The question here: at what share of Pt replaced by Ni does the Debye temperature of PtAs2 (Pa-3) reach 369.8 K, within 1.0 K? We answer it with PBEsol calculations in the unnamed plane-wave code. Only the settings 0, 25, 50, 75 and 100 % can actually be computed here.

A first run at 25 % comes out at 374.6 K. The value is too high, and one run alone does not show the direction, so we add a run at 75 %. Result: 386.1 K. Going by a straight line through the two latest runs, the target sits at about 4 %. We run at 0 % and obtain 370.4 K. That meets the target, so we stop after three runs.

All runs so far, listed in the order they were done:

<table>
<tr><th>share replaced (%)</th><th>elastic Debye temperature (K)</th></tr>
<tr><td>25</td><td>374.6</td></tr>
<tr><td>75</td><td>386.1</td></tr>
<tr><td>0</td><td>370.4</td></tr>
</table>